We look for the biaxial strain in the (001) plane at which Nb4N3 (I4/mmm) has a density of 8.757 g/cm³, within 0.020 g/cm³. The runs use PBEsol in VASP 6.6.1. The set of settings for which results can be obtained is limited to -3.6, -2.4, -1.2 and 0 %.

A first calculation at 0 % returns 8.426 g/cm³. The current result is too low. It is known that stretching a crystal usually lowers its density. The search therefore moves to -2.4 %, which yields 8.750 g/cm³. This meets the target 8.757 g/cm³ within the tolerance. The search ends, having taken two runs.